### Films that contain gallium with a given band gap

The search seeks, among 9 films that contain gallium, one with a band gap of 2.0 eV to within 0.1 eV, calculating each candidate in turn with r2SCAN in VASP. The table lists the mean nearest-neighbour distance of each candidate as obtained in earlier calculations.

```
candidate,crystal structure,film,mean nearest-neighbour distance (Å)
Ga3Sb2As(010),Imm2,12.7 Å,2.5202
AlGa2As3(11-20),P3m1,4.0 Å,2.3879
Ga2SbAs(11-20),P3m1,4.2 Å,2.4482
AlGa4Sb5(100),Imm2,4.3 Å,2.6071
GaCuTe2(110),I-42d,4.2 Å,2.5330
Al2GaB3N6(10-10),P31m,4.3 Å,1.5750
GaSnTe2(110),P4/mmm,12.2 Å,2.9432
Ga2SbP(11-20),P3m1,8.1 Å,2.4054
GaIn2Te3(100),C2/m,12.8 Å,2.9048
```

Among films that contain gallium, a larger mean nearest-neighbour distance has mostly gone with a smaller band gap in earlier results. The choice of candidates follows this rule. The first candidate, GaIn2Te3(100), gives a band gap of 0.0 eV. Since the value is too low, Al2GaB3N6(10-10) follows, with its smaller mean nearest-neighbour distance of 1.5750 Å. The result is 2.4 eV. To lower the result, AlGa2As3(11-20), with a larger mean nearest-neighbour distance of 2.3879 Å, is calculated next: 2.0 eV. It is thus the crystal sought, found after three runs.